Crystals of four elements: screening for a given volume per atom

Which of these 10 crystals of four elements has a volume per atom of 12.56 Å³, within 0.60 Å³? I calculated the volume per atom with PET-OMat-S in UPET 0.3.1, one candidate at a time.

This table gives the mean atomic mass of each candidate, known before the search.

```
candidate   structure  mean atomic mass (u)
ZrNbMo2Si4       Pmmm                    61
BaHfAl4Au4       P4mm                   121
Ti2Nb3VN6          Cm                    42
CoCu2SnTe4         C2                   102
Y2NiSnO6       P4/mmm                    45
GaIn2AsP2          Cc                    73
MgZnCd2Te4       Pmm2                   103
HfTa2SiC2        P3m1                    99
Ti2Fe4SnC        R-3m                    56
Al4NiPtIr2         Pm                    93
```

I chose the next candidate using a trend from earlier results for crystals of four elements: where the mean atomic mass is higher, the volume per atom is mostly larger as well. I started with MgZnCd2Te4, which gives 34.09 Å³. Too high. I moved to Ti2Nb3VN6, whose mean atomic mass is lower at 42 u, and got 10.26 Å³. From a linear estimate over the last two runs, the mean atomic mass should be about 48 u. The closest remaining candidate is Y2NiSnO6 at 45 u, which gives 12.45 Å³. This crystal fits the target within the tolerance, and I stopped the search after three runs.